Using r2SCAN in VASP 6.6.1, we look for the biaxial strain in the (001) plane at which AlInPt (half-Heusler) reaches a density of 9.306 g/cm³, allowing 0.010 g/cm³ either way. The available settings are 0, +1.2, +2.4 and +3.6 %, and no others can be run.

Our first run is at 0 %, with a result of 9.487 g/cm³. Running +1.2 % next gives 9.404 g/cm³. The choice of side comes from the fact that stretching a crystal usually lowers its density, and the value before it was too high. A straight line through the last two runs reaches the target at about +2.6 %. The nearest available setting is +2.4 %, which gives 9.310 g/cm³. With that, the result is inside the tolerance and no further runs are needed.